**Picking from crystals of three elements by density**

Candidates are 10 crystals of three elements. Want density at 6.5 g/cm³, within 0.3 g/cm³. r2SCAN in GPAW, one at a time. Candidates and their mean atomic mass, known in advance:

| candidate | structure | mean atomic mass (u) |
|---|---|---|
| Ga2PbH2 | P-3m1 | 70 |
| WMoN2 | Pmm2 | 77 |
| ScTaO4 | Cmc2_1 | 48 |
| NiPt2Rh | P3m1 | 138 |
| CaCu2O2 | I4_1/amd | 40 |
| Ti2WSi6 | C222 | 50 |
| Li2CdGe | Heusler | 50 |
| KAuTe | P6_3/mmc | 121 |
| V2WN3 | P-62c | 55 |
| GaIn2As3 | Imm2 | 87 |

We pick using a trend seen before in crystals of three elements. Those with a higher mean atomic mass mostly have a higher density. The trend is not assumed beyond crystals of three elements.

Run 1 is V2WN3. Its density comes out at 10.0 g/cm³.

The value is too high. With a lower mean atomic mass of 40 u, CaCu2O2 is next and gives 5.1 g/cm³.

Linear estimate for mean atomic mass: 44 u. ScTaO4 is closest among those left, with 48 u. Value 6.3 g/cm³.

This crystal is the one we wanted. Search done after three runs.